Among 9 crystals of four elements, one with an effective hole mass of 1.09 mₑ, within 0.04 mₑ, was sought. Candidates were calculated one after another with SCAN, using VASP. All crystals were taken in structures that had already been relaxed with HSE06. Earlier calculations had given the band gap for each candidate, listed in the table below.

\begin{tabular}{lr}
\hline
candidate & band gap (eV) \\
\hline
CsRb3Pb4Br12 (Im-3m) & 2.0 \\
AlGaAg2S4 (I-4) & 2.0 \\
BaZrAl2O6 (R32) & 3.6 \\
CdSnPb2Se4 (R3m) & 0.5 \\
ScAlGa2O6 (C2/m) & 2.4 \\
BaTiAl2O6 (R32) & 2.0 \\
Y2ScAlO6 (C2/m) & 4.8 \\
Cs3RbPb4Br12 (Im-3m) & 2.0 \\
AlGaAg2S4 (P222\_1) & 1.9 \\
\hline
\end{tabular}

Among crystals of four elements, a larger band gap had mostly gone with a larger effective hole mass in earlier results. The choice was guided by this.

First, CsRb3Pb4Br12 was taken, giving an effective hole mass of 0.17 mₑ. The value lay below the target, so Y2ScAlO6, with a larger band gap (4.8 eV), followed. It gave 1.08 mₑ. This was the crystal sought, and the search ended after two runs.